Suppose we need the minimum direct gap of CO2 (Pa-3) to be 12.42 eV, within 0.01 eV. Calculations with DD-RSH-CAM in VASP tell us which pressure achieves this. The crystal structures had been relaxed beforehand with HSE06+D3. Calculations are available only at the following settings: 0, 1, 2 and 4 GPa.

A first calculation at 2 GPa yields 12.47 eV.

Since the result is too high and one point says nothing about the trend, we add a run at 4 GPa. It gives 12.42 eV. Since this agrees with 12.42 eV within the tolerance, the search is complete after two runs.